## Biaxial strain in the (0001) plane needed for a given in-plane stress in In3P2N (P3m1)

The in-plane stress of In3P2N (P3m1) is to be brought to -0.96 GPa, within 0.20 GPa, by varying the biaxial strain in the (0001) plane. Each run is a SevenNet-l3i5 calculation in SevenNet 0.13.0. Runs are possible only at the following settings: -1.6, -0.8, +0.8 and +1.6 %.

The search starts at +0.8 %, which gives 1.00 GPa.

So far the value is too high, and more stretching needs more tensile stress. Hence the next run uses -0.8 %. Result: -1.04 GPa.

That is within the tolerance. The search stops here, after two runs.